The question here is which of 12 crystals of space group P4/nmm has a mean nearest-neighbour distance of 2.6753 Å, within 0.0400 Å, with the mean nearest-neighbour distance calculated for one candidate at a time at the r2SCAN level in VASP.

For all candidates the mean atomic mass is available in advance, as the following table shows.

| candidate | mean atomic mass (u) |
|---|---|
| SrClF | 47.4 |
| ScGaN2 | 35.7 |
| BaCdBiF | 119.4 |
| LiAlGe | 35.5 |
| SrCu2Sb2 | 91.6 |
| PdSi | 67.3 |
| CdHgO2 | 86.2 |
| RbCdP | 76.3 |
| Sn2TeSe | 111.0 |
| TiWN | 81.9 |
| MgZnO2 | 30.4 |
| NbSiBi | 110.0 |

Earlier results for crystals of space group P4/nmm show that those with a higher mean atomic mass mostly have a larger mean nearest-neighbour distance, and this trend guided the choice of candidates.

The search starts with RbCdP, for which the calculation gives 2.9803 Å.

As the result exceeds the target, the search turns to a crystal with a lower mean atomic mass, namely SrClF (47.4 u), and obtains 2.6975 Å.

The crystal thus satisfies the requirement, and the search concluded after two runs.